Determination of the pressure that gives GaN (wurtzite) a prescribed minimum direct gap

The aim is to establish the pressure for which the minimum direct gap of GaN (wurtzite) lies within 0.02 eV of 2.00 eV. To this end, runs at several settings were made with PBEsol in Quantum ESPRESSO 7.5. Calculations can be performed only at the following settings: 0, 3, 6, 9 and 12 GPa.

A first calculation at 0 GPa yields 1.90 eV. The first run used a setting at one end of the available range, and its result was too low. Only settings on one side therefore remain, and the next run uses 3 GPa, which gives 1.99 eV. The result is thus close enough to the target, and the search is complete after two runs.